Target: a density of 11.465 g/cm³ ± 0.030 g/cm³ for CrRh3 (Cu3Au type). Parameter varied: biaxial strain in the (001) plane. Method: PBEsol, VASP. Calculations can be carried out at the following settings only: -2, -1, 0, +1 and +2 %.

At -1 % the first result is 11.595 g/cm³. At this stage the result is too high, and stretching a crystal usually lowers its density. Setting 0 % is therefore run next. It gives 11.461 g/cm³. The value is within the tolerance, which ends the search after two runs. Exactly 11.465 g/cm³ would, by interpolation, correspond to about -0.03 %.